The question is at which share of Cl replaced by I the mean nearest-neighbour distance of Cr2Br3Cl3 (single layer) reaches 2.434 Å, within 0.009 Å. I answered it with calculations using MACE-MPA-0 in MACE. Settings other than 0, 33.3, 66.7 and 100 % could not be run, so only those values are covered.

The first run, at 33.3 %, gives 2.482 Å. To see which way to go from a value that is too high, a second run at 66.7 % is needed. It gives 2.528 Å. Since the result got worse, the next try is on the opposite side, at 0 %, with 2.438 Å. Close enough: the result is within tolerance, and three runs were needed in total.